This section shows how the share of Mg replaced by Cd needed for a mean nearest-neighbour distance of 1.989 Å in MgZnO2 (R3m) can be found by calculation. We accept a deviation of 0.003 Å and use PBEsol in GPAW. The calculations can be carried out only at the following settings: 0, 33.3, 66.7 and 100 %.

At 33.3 %, the calculated value is 1.981 Å. This is too low. Since a single run does not tell us in which direction to go, we make a second run at 66.7 %, which gives 1.996 Å. The search ends without a setting that meets the tolerance. The target of 1.989 Å lies between the results for 33.3 % and 66.7 %, which are neighbouring settings, but neither result is close enough. The closer of the two is 66.7 %, with 1.996 Å. A straight line between the two results reaches the target at about 51 %.